The task is to find the biaxial strain in the (0001) plane at which MgZnSe2 (R-3m) has a volume per atom of 19.57 Å³, to within 0.04 Å³. The volume per atom is calculated with PBEsol in Quantum ESPRESSO 7.5. Calculations can only be carried out at the following settings: -1, 0, +1 and +2 %.

We start at 0 %. The result is 19.30 Å³. The value so far is too low. Since stretching a crystal usually gives it more volume, the next setting to try is +1 %, which gives 19.56 Å³. The result at +1 %, 19.56 Å³, lies close enough to 19.57 Å³. The search ends here.